This part of the work searches over biaxial strain in the (001) plane for MnSiCO (Cm) until its volume per atom matches 11.66 Å³ to within 0.02 Å³, using MACE-MPA-0 calculations in MACE. Runs are only possible at -1.5, -0.75, 0, +0.75 and +1.5 %.

First up is the run at +1.5 %, which gives 12.13 Å³.

Our current value is too high, and stretching a crystal usually gives it more volume. That tells us which side to search, so the next setting was 0 %, giving 11.90 Å³.

From the last two points, a straight line hits the target at roughly -1.57 %. The closest setting on offer is -1.5 %, with a result of 11.66 Å³.

This is close enough to the target of 11.66 Å³, and we stop after three runs.